The aim is to find which of 14 films that contain cobalt has a density of states near the Fermi level of 0.919 states/eV per atom, to within 0.030 states/eV per atom. The density of states near the Fermi level is calculated for one candidate at a time with PBE in Quantum ESPRESSO. The candidates and their mean nearest-neighbour distance, taken from earlier calculations, are shown below.

<table>
<tr><th>candidate</th><th>crystal structure</th><th>film</th><th>mean nearest-neighbour distance (Å)</th></tr>
<tr><td>MgCoCu(0001)</td><td>–</td><td>13 Å, Mg at the surface</td><td>2.52</td></tr>
<tr><td>Fe3Co5W2(010)</td><td>–</td><td>10 Å, W at the surface</td><td>2.45</td></tr>
<tr><td>Co2NiIr(100)</td><td>P2_1/m</td><td>15.4 Å</td><td>2.46</td></tr>
<tr><td>CoNiAs2(11-20)</td><td>P-3m1</td><td>3.6 Å</td><td>2.32</td></tr>
<tr><td>CoSi(110)</td><td>–</td><td>10 Å, Co at the surface</td><td>2.35</td></tr>
<tr><td>CoNi3Si4(001)</td><td>P2_1/m</td><td>7.7 Å</td><td>2.29</td></tr>
<tr><td>CoCu(10-10)</td><td>P-3m1</td><td>6.5 Å</td><td>2.45</td></tr>
<tr><td>FeCoPd(100)</td><td>I4mm</td><td>4.3 Å</td><td>2.42</td></tr>
<tr><td>CoAuSi2(100)</td><td>Pmn2_1</td><td>7.0 Å</td><td>2.29</td></tr>
<tr><td>LaCoSi(100)</td><td>P4/nmm</td><td>8.1 Å</td><td>2.46</td></tr>
<tr><td>CoSi2(111)</td><td>fluorite</td><td>15.5 Å</td><td>2.31</td></tr>
<tr><td>Fe2CoNi(100)</td><td>I-4m2</td><td>5.3 Å</td><td>2.45</td></tr>
<tr><td>CoPdAs(010)</td><td>Pnma</td><td>3.7 Å</td><td>2.38</td></tr>
<tr><td>Fe3Co2Ni(110)</td><td>P4/mmm</td><td>6.1 Å</td><td>2.41</td></tr>
</table>

The choice is guided by earlier results for films that contain cobalt: in these, the density of states near the Fermi level is mostly higher where the mean nearest-neighbour distance is larger.

1. The first calculation, for CoSi(110), gives a density of states near the Fermi level of 0.641 states/eV per atom.
2. This is too low, so a crystal with a larger mean nearest-neighbour distance is tried next: FeCoPd(100), whose mean nearest-neighbour distance is 2.42 Å. It gives 0.936 states/eV per atom.

This is the crystal being sought, so the search ends here.